Goal: a net spin moment per atom of 2.0 μB, within 0.1 μB, among 8 crystals with the rock-salt structure that contain oxygen. Candidates are calculated singly with PBE in VASP 6.6.1. Before the search, the volume per atom of each candidate is known from previous calculations, as listed below.

| candidate | volume per atom (Å³) |
|---|---|
| NdO | 16.0 |
| MnO | 11.0 |
| EuO | 16.2 |
| TbO | 14.5 |
| CoO | 9.5 |
| NiO | 9.3 |
| FeO | 10.0 |
| SmO | 16.0 |

The choice of candidate rests on a trend from earlier results for crystals with the rock-salt structure that contain oxygen. Those with a larger volume per atom mostly show a larger net spin moment per atom.

The first candidate is EuO, with a net spin moment per atom of 3.5 μB.

Above the target: the next choice is MnO, with a smaller volume per atom of 11.0 Å³, giving 2.4 μB.

Too high, so we move to a smaller volume per atom. For CoO, with 9.5 Å³, the result is 1.4 μB.

From a straight line through the two latest results, the target lies at a volume per atom of roughly 10.4 Å³. We take FeO, with 10.0 Å³, and obtain 2.0 μB.

With 2.0 μB, FeO meets the target after four runs.